Question: at which biaxial strain in the (001) plane does the volume per atom of TiNb2N3 (C2/m) reach 10.252 Å³, within 0.020 Å³? We answer this with PET-OMat-S calculations in UPET 0.3.1. Runs can be done at -3.6, -2.4, -1.2 and 0 % and nowhere else. Any answer has to come from one of these settings.

Starting point: 0 %. This gives 10.570 Å³. The search stands at a value that is too high. It is known that stretching a crystal usually gives it more volume. Following that, the next setting is −1.2 %. It gives 10.463 Å³. From a linear estimate, the target lies at about −3.6 %. We pick −3.6 %, the nearest available setting, and get 10.254 Å³. This value is close enough to the target of 10.252 Å³. The search took three runs.